### Matching a chosen band gap among crystals that contain selenium: a worked exercise

The task is to find, among 10 crystals that contain selenium, a crystal with a band gap of 0.6 eV, within 0.1 eV. The band gap is computed for one candidate after another, using PBEsol+D3(BJ) in SIESTA. Before these calculations, all structures had been relaxed with PBE.

For all candidates, the mean atomic mass is known in advance. The values are as follows.

| candidate | structure | mean atomic mass (u) |
|---|---|---|
| Cd5Te2Se3 | Imm2 | 105.4 |
| CdHgTeSe | P3m1 | 129.9 |
| AlAgSeS | Cc | 61.5 |
| Mg2ZnHgTe3Se | Aem2 | 97.0 |
| KInSe2 | I-42d | 78.0 |
| Mg2Zn2Te3Se | Pmm2 | 80.1 |
| Zn5TeSeS3 | Imm2 | 63.0 |
| MgZn3Se2S2 | P3m1 | 55.3 |
| Mg7Te6Se | R-3m | 72.5 |
| Mg2Hg2Te3Se | Pmm2 | 113.9 |

Among crystals that contain selenium, a higher mean atomic mass mostly goes with a smaller band gap. This is known from earlier results. It helps us choose the next candidate. First we take KInSe2. Its band gap is 1.4 eV. The last result lies above the target. We pick Mg2Hg2Te3Se, since its mean atomic mass of 113.9 u is higher. Its result is 0.6 eV. This lies within the tolerance. The search therefore stops at this crystal.